Locating a wanted minimum direct gap among crystals of space group C2

This entry identifies which of 15 crystals of space group C2 has a minimum direct gap of 6.29 eV, within 0.20 eV. It calculates the minimum direct gap for one candidate at a time with GLLB-SC in GPAW 26.7.0. Before these calculations, a relaxation with r2SCAN fixed the crystal structures.

The candidates and their known mean atomic masses are as follows.

```
candidate     mean atomic mass (u)
Cd4Bi6ICl                    155.5
Zr3Si3N8                      33.6
Si2GeO6                       25.0
HfSnTe2Se2                   118.4
Ge3Sn3N8                      49.0
TiGeSn2Se4S4                  66.8
ZnAlInTe2S2                   75.2
Si8Ge7C                       46.6
Mg3Zn3Al4N8                   27.2
Y2ScIn3N6                     54.3
Sn2TeS3                       76.9
Zr3Ge3N8                      43.1
Ti2SnO6                       34.5
CaAlInTe2S2                   71.6
Hf3Ge3N8                      61.8
```

The search relies on a trend from earlier results for crystals of space group C2: where the mean atomic mass is higher, the minimum direct gap is mostly smaller.

The first result, for TiGeSn2Se4S4, is 2.06 eV.

Too low. A candidate with a lower mean atomic mass follows, namely Si2GeO6 at 25.0 u, and yields 8.35 eV.

A straight line through the last two results puts the target at a mean atomic mass of about 38.7 u. Among the remaining candidates, Ti2SnO6 comes nearest (34.5 u) and gives 6.28 eV.

This crystal is the one the search looks for, so the search stops here.